We looked for a crystal among 9 crystals that contain aluminium whose transverse speed of sound is 5.73 km/s, within 0.08 km/s, calculating one candidate at a time using PET-OMat-S in UPET 0.3.1.

Below, each candidate is listed with its volume per atom as found in earlier calculations.

```
candidate,volume per atom (Å³)
Sc5AlN6 (P31m),13.057
Al5GaN6 (R3),10.816
AlGa3Sb2As2 (Fmm2),26.853
Al2Ga2SbAs2P (Ama2),24.412
MnAl4FeMo6 (I4mm),14.679
Al3Ga2Sb3As2 (R3m),27.529
TiAl5Co (P4/mmm),15.382
AlGa4AsP4 (Imm2),21.400
SrAlSn (P-6m2),29.863
```

For crystals that contain aluminium, previous calculations suggest a simple rule: where the volume per atom is larger, the transverse speed of sound is mostly lower. The next candidate is picked accordingly.

A first calculation for TiAl5Co yields a transverse speed of sound of 4.34 km/s. The result lies below the target. We therefore moved to a smaller volume per atom and tried Al5GaN6 (10.816 Å³), which gives 5.72 km/s. The search is finished: this is the crystal that was sought, found after two runs.